Exercise: at which strain along [0001] under uniaxial stress does the mean nearest-neighbour distance of GaInO3 (R32) reach 2.0355 Å, within 0.0004 Å? We answer this with PBEsol calculations in VASP 6.6.1. Consider only -1.5, -0.75, 0, +0.75 and +1.5 %, since runs at any other setting are not possible here.

Start with 0 %. The result is 2.0311 Å. The current result is too low. It is known that stretching a crystal usually moves its atoms apart. The search therefore moves to +0.75 %, which gives 2.0332 Å.

The line through the two most recent results meets the target at roughly +1.57 %. Rounded to an available setting, this is +1.5 %, giving 2.0354 Å. This meets the target of 2.0355 Å within the tolerance. The search ends after three runs.